**The density of crystals of space group Fm-3m: picking a crystal that meets a target**

The task: among 11 crystals of space group Fm-3m, find one with a density of 3.040 g/cm³, give or take 0.200 g/cm³. Each candidate is calculated separately with PET-MAD-S 1.6, using UPET. The candidates and their known mean atomic mass are as follows.

```
candidate   mean atomic mass (u)
LaSc3                         68
ScInAu2F6                     67
Cs2TlWF6                      77
Li3Ag                         32
Na2TiCl6                      34
Cs2NaYCl6                     59
Cs2NaAgF6                     51
BaSrHf2O6                     68
KNa2ScF6                      24
Cs2AuAsCl6                    75
Rb2PbClF6                     53
```

Among crystals of space group Fm-3m, a higher mean atomic mass has mostly gone with a higher density in earlier results, which tells us where to look. First up is Cs2TlWF6, with a result of 6.180 g/cm³. Too high a result points to a lower mean atomic mass, and Cs2NaAgF6, at 51 u, is calculated next, yielding 4.873 g/cm³. That's above the target. Next is Li3Ag, whose mean atomic mass is lower at 32 u, and it gives 3.233 g/cm³. So this crystal is the one we were looking for.